# Candidates among films with (11-20) faces for a wanted surface energy

The question was which of these 9 films with (11-20) faces has a surface energy of 0.97 J/m², give or take 0.05 J/m². I ran the candidates one by one with LDA in Quantum ESPRESSO 7.5. From earlier calculations, the candidates have the following mean nearest-neighbour distances.

```
candidate        crystal structure   film  mean nearest-neighbour distance (Å)
CaHfO2F2(11-20)                R3m  5.5 Å                               2.0385
InBP2(11-20)                   R3m  5.4 Å                               2.0575
GaAgO2(11-20)                 P3m1  4.6 Å                               1.8992
Sc2InN3(11-20)                P3m1  6.9 Å                               2.0224
GePb(11-20)                   R-3m  5.1 Å                               2.8091
ZnCdSe2(11-20)                 R3m  8.1 Å                               2.4267
MgGaInO4(11-20)                R3m  5.0 Å                               1.9248
SiC(11-20)                    R-3m  6.1 Å                               1.6573
ScAlO3(11-20)                  R3c  5.0 Å                               1.8601
```

Among films with (11-20) faces, a larger mean nearest-neighbour distance mostly goes with a lower surface energy. That guides the choice here.

InBP2(11-20) came first, with a result of 0.31 J/m².

That falls short. A crystal with a smaller mean nearest-neighbour distance should help, so I ran ScAlO3(11-20), whose mean nearest-neighbour distance is 1.8601 Å. It gave 1.66 J/m².

A straight line through the last two results puts the target at a mean nearest-neighbour distance of about 1.9610 Å. Of those left, MgGaInO4(11-20) comes nearest, at 1.9248 Å. It gave 1.45 J/m².

That is too high, so I picked a crystal with a larger mean nearest-neighbour distance: CaHfO2F2(11-20), at 2.0385 Å. It gave 1.00 J/m².

That matches 0.97 J/m² within the tolerance. This is the one. It took four runs.